The task: find the strain along [100] under uniaxial stress at which HfTi3 (Imm2) has a transverse strain of −0.9 %, to within 0.1 %. Each run is a PBEsol calculation in the unnamed plane-wave code. Keep in mind that runs can be done at -2.4, -1.2, +1.2 and +2.4 % and nowhere in between.

A first run at +1.2 % gives −0.4 %.

So far the result is too high. We know that a crystal that is stretched in one direction usually shrinks across it, so we move to +2.4 % and get −0.9 %. The search is done: +2.4 % gives −0.9 %, close enough to −0.9 %. It took two runs.